**RbPbI2Br (P4/mmm): pressure needed for a given change in volume per atom**

At which pressure does the change in volume per atom of RbPbI2Br (P4/mmm) reach −8.18 %, within 0.50 %? PBEsol calculations in the unnamed plane-wave code answer this. The answer is limited to the computed settings, which are 1, 2, 3 and 4 GPa.

At 4 GPa, the starting point, the result is −14.10 %.

A value below the target at the end of the range leaves only one direction open. The run with 3 GPa comes next and gives −11.50 %.

By linear estimate from the last two runs, the target lies near 1.7 GPa. The run at 2 GPa, the closest setting available, gives −8.44 %.

This is within the tolerance of the target, and the search ends after three runs.